## Tuning the lattice parameter c of Ni4Si3Ge (Pm) through the share of Ni replaced by Pt

The lattice parameter c of Ni4Si3Ge (Pm) should come to 5.78 Å, within 0.02 Å. Runs with r2SCAN in the unnamed code search for the share of Ni replaced by Pt that gives it. The only available settings are 0, 25, 50, 75 and 100 %.

The first run, at 0 %, gives 5.64 Å.

The opening run took the outermost setting and fell short of the target. This leaves a single direction open. Moving to 50 % gives 5.86 Å.

From the last two runs, a straight line points to about 32 %. Running at the nearest setting, 25 %, gives 5.78 Å.

This meets the target of 5.78 Å within tolerance, and no further runs are needed.